The goal is a mean nearest-neighbour distance of 1.870 Å, with a tolerance of 0.040 Å, among 13 crystals that contain titanium. We work through them one by one with BLYP calculations in SIESTA 5.4.2. The mean atomic mass of every candidate is known in advance, so here it is.

```
candidate          structure  mean atomic mass (u)
TiAl                  P4/mmm                 37.42
HfTiAlCuO6                R3                 41.29
TiZn               CsCl type                 56.62
Ti3Ag             Cu3Au type                 62.87
CaTiO3      cubic perovskite                 27.19
Ti3TaNbRu5                Pm                 92.28
ZrTi2N3               I4/mmm                 38.16
ZrTiO4                  P2/c                 33.85
TiSiO4                  Cmmm                 23.32
TiAlNiCu               F-43m                 49.27
HfTiPb2O6             P4/mmm                 73.68
TiAlCuIr               F-43m                 82.65
Hf3TiO8                 Amm2                 59.28
```

Among crystals that contain titanium, a higher mean atomic mass has mostly gone with a larger mean nearest-neighbour distance in earlier results, so we can use the mean atomic mass as a guide. Let's begin with HfTiAlCuO6. Its mean nearest-neighbour distance is 1.947 Å. The value is above the target, so we move to TiAl, with its lower mean atomic mass of 37.42 u. It gives 2.854 Å. Against what the rule of thumb suggests, TiAl takes us further from the target, which shows the mean atomic mass isn't the whole story. Since that's too high, we look for a lower mean atomic mass. For TiSiO4 the mean atomic mass is 23.32 u, and the result is 1.863 Å. So this crystal is the match, and the search ends after three runs.